The task is to find, among 10 crystals of space group R3m that contain phosphorus, a crystal with a Young's modulus of 77.9 GPa, within 7.0 GPa. We calculate the Young's modulus for one candidate after another, with PET-OMat-S in UPET 0.3.1.

The following table gives the volume per atom for each candidate, as obtained in earlier calculations.

```
candidate    volume per atom (Å³)
In5As2P3                     27.7
AlB4P4N                      11.7
Al3Ga2AsP4                   21.4
Ga2In3As3P2                  26.1
Al3B2P5                      17.1
B5SbAs3P                     14.4
Al5As3P2                     22.4
Ga5SbAs3P                    24.4
Al5SbAs3P                    24.2
Ga5As2P3                     22.0
```

For crystals of space group R3m that contain phosphorus, earlier results suggest a simple trend: the volume per atom and the Young's modulus tend to move in opposite directions, so a larger volume per atom mostly means a lower Young's modulus. We let this trend guide the search.

For Ga5SbAs3P, the first crystal we calculate, the Young's modulus is 91.0 GPa. This is too high, so we turn to a crystal with a larger volume per atom: Ga2In3As3P2, whose volume per atom is 26.1 Å³. It gives 75.3 GPa. This crystal is the one we were looking for, so the search ends here.